# Biaxial strain in the (100) plane needed for a chosen mean nearest-neighbour distance in Ta2MoO8 (Cmm2)

The mean nearest-neighbour distance of Ta2MoO8 (Cmm2) should come to 1.8764 Å, give or take 0.0007 Å. We vary the biaxial strain in the (100) plane and compute the mean nearest-neighbour distance with PBEsol in VASP 6.6.1. We can only run the calculations at 0, +0.8, +1.6 and +2.4 %.

We start at 0 %. The result is 1.8853 Å. The first run used an end setting and gave a value that was too high. Only settings on one side remain. The next is +1.6 %, which gives 1.8766 Å. That matches 1.8764 Å within the tolerance, and the search is done.